Candidates among crystals of three elements for a chosen density

The aim is to find which of 10 crystals of three elements has a density of 4.79 g/cm³, to within 0.30 g/cm³. The density is calculated for one candidate at a time with PBE in VASP.

Each candidate's mean atomic mass is available beforehand and is given in the table.

```
candidate     structure  mean atomic mass (u)
NiCu4Ag              Cm                  70.1
FePO4            P3_121                  25.1
ZrNb2N3            Immm                  53.2
Fe3Ni2Pt           C2/m                  80.0
NaAgTe           P4/nmm                  86.2
Sc5InN6              Cm                  35.3
LiMgN      half-Heusler                  15.1
AgAsS              Pnma                  71.6
Ta3NbAl4           Pmmm                  93.0
Al3GaO6              R3                  24.7
```

Earlier results for crystals of three elements show that those with a higher mean atomic mass mostly have a higher density, which guides the choice of candidate.

1. ZrNb2N3 is tried first and gives 7.85 g/cm³.
2. As the result is too high, the search moves to a lower mean atomic mass, choosing Al3GaO6 (24.7 u). This gives 4.51 g/cm³.

This is the crystal that matches 4.79 g/cm³, so the search finishes here.